Target: an effective electron mass of 1.27 mₑ, within 0.05 mₑ, among 12 crystals that contain gold. Candidates are computed one by one using PBEsol in GPAW 26.7.0. Earlier calculations give the band gap of each candidate:

| candidate | structure | band gap (eV) |
|---|---|---|
| Au3AsS3 | R3c | 1.2 |
| AuSi2N3 | Cmc2_1 | 1.7 |
| Cs4AuRhC4 | P-3m1 | 0.9 |
| AuBiO3 | Ama2 | 0.8 |
| ZrCdAu6Se6 | R3 | 0.4 |
| CsAu2Br3 | Cmcm | 1.3 |
| CsAu3O2 | P-3m1 | 1.7 |
| Cs3AuGe4 | Pmmn | 0.9 |
| SrAu2O4 | I4_1/a | 1.5 |
| AuBiP2O7 | C2 | 3.2 |
| K10Au2AsP3 | P3m1 | 0.5 |
| CsAu | CsCl type | 0.7 |

For crystals that contain gold, earlier results mostly pair a larger band gap with a larger effective electron mass, and this guides the search. We start with AuBiO3, which gives 1.12 mₑ. Below the target, hence Cs4AuRhC4 next, whose band gap of 0.9 eV is larger. Result: 0.44 mₑ. The result for Cs4AuRhC4 went against the expected trend, so factors besides the band gap matter. The search goes on. Since the value is too low, we pick AuSi2N3 with its larger band gap (1.7 eV) and obtain 1.27 mₑ. That is within tolerance. This crystal is the one looked for, and the search ends.